For Ni2AsP (C2/m), the pressure is to be found at which the lattice parameter a equals 11.33 Å within 0.01 Å. Runs are made with PBEsol in VASP. No settings other than 0, 2, 4, 6 and 8 GPa are available for runs.

The first run, at 0 GPa, gives 11.49 Å. So far the value is too high. It is known that pressure usually shortens the lattice parameters, and the search is therefore moved to 4 GPa, where 11.41 Å results. From a straight line through the two latest points, the target is expected at about 8.0 GPa. A run at 8 GPa, the nearest possible setting, gives 11.33 Å. Agreement with the target within the tolerance is reached, and the search is closed, three runs having been made.